# Finding the pressure that gives HfSe2 (CdI2 type) a chosen minimum direct gap

I tried to determine the pressure at which HfSe2 (CdI2 type) reaches a minimum direct gap of 1.60 eV, allowing a deviation of 0.02 eV. All runs were done with r2SCAN+D3(BJ) in the unnamed plane-wave code. The settings available to me were 0, 1, 2, 3 and 4 GPa, and no others.

For a starting point I chose 1 GPa. This gave 1.68 eV. The first result was too high. To see which direction would bring it down, I also calculated at 3 GPa and got 1.52 eV. I drew a straight line through my last two results, which crosses the target near 2.0 GPa. The nearest setting available was 2 GPa, giving 1.59 eV. That is close enough to the target of 1.60 eV, and the search ended after three runs.